### Searching crystals that contain strontium for a given formation energy

Our target is a formation energy of -1.78 eV/atom, within 0.05 eV/atom, among 11 crystals that contain strontium. The formation energy is calculated one crystal at a time with r2SCAN+D4 in the unnamed code. The table lists the mean nearest-neighbour distance of each candidate, as known from earlier calculations.

```json
[
  {"candidate": "SrSi2", "structure": "P4_332", "mean nearest-neighbour distance (Å)": 2.673},
  {"candidate": "SrCd2O3", "structure": "Immm", "mean nearest-neighbour distance (Å)": 2.279},
  {"candidate": "BaSrO4", "structure": "Cmmm", "mean nearest-neighbour distance (Å)": 1.866},
  {"candidate": "BaSrCu2S2F2", "structure": "P4mm", "mean nearest-neighbour distance (Å)": 2.447},
  {"candidate": "Sr2As", "structure": "I4/mmm", "mean nearest-neighbour distance (Å)": 3.182},
  {"candidate": "Ba2Sr2P2O", "structure": "I4/mmm", "mean nearest-neighbour distance (Å)": 2.806},
  {"candidate": "SrZn2O3", "structure": "Immm", "mean nearest-neighbour distance (Å)": 2.098},
  {"candidate": "Sr2NF", "structure": "Fd-3m", "mean nearest-neighbour distance (Å)": 2.611},
  {"candidate": "Sr3SiO", "structure": "Pnma", "mean nearest-neighbour distance (Å)": 2.676},
  {"candidate": "Sr3Al2O6", "structure": "I4/mmm", "mean nearest-neighbour distance (Å)": 2.031},
  {"candidate": "SrBi2O6", "structure": "P-31m", "mean nearest-neighbour distance (Å)": 2.158}
]
```

Among crystals that contain strontium, a larger mean nearest-neighbour distance mostly goes with a higher formation energy, according to earlier results. That helps us pick the next candidate.

1. Starting with BaSrO4, we get -2.10 eV/atom.
2. That is too low, so next we take a crystal with a larger mean nearest-neighbour distance: Sr3Al2O6, whose mean nearest-neighbour distance is 2.031 Å. It gives -3.21 eV/atom.
3. The result for Sr3Al2O6 moved away from the target, against the rule of thumb, so the mean nearest-neighbour distance is not all that counts. We carry on with the search. Since the result is below the target, we pick Ba2Sr2P2O, with a larger mean nearest-neighbour distance of 2.806 Å. Result: -1.81 eV/atom.

This crystal meets the target, and we stop after three runs.